Search over biaxial strain in the (001) plane for the target mean nearest-neighbour distance of Mo (bcc)

Runs with EAM in LAMMPS 22 Jul 2025 determine at which biaxial strain in the (001) plane the mean nearest-neighbour distance of Mo (bcc) equals 2.7414 Å, within 0.0020 Å. We can run calculations only at -0.75, 0, +0.75 and +1.5 %.

We start at +0.75 % and obtain 2.7369 Å. The current result is too low, and stretching a crystal usually moves its atoms apart. The next run therefore uses +1.5 % and yields 2.7461 Å. The search ends without a match. +0.75 % and +1.5 % are adjacent settings whose results enclose the target of 2.7414 Å, but neither lies within the tolerance. The best result comes from +0.75 %, which gives 2.7369 Å. Interpolating linearly, the target corresponds to about +1.12 %.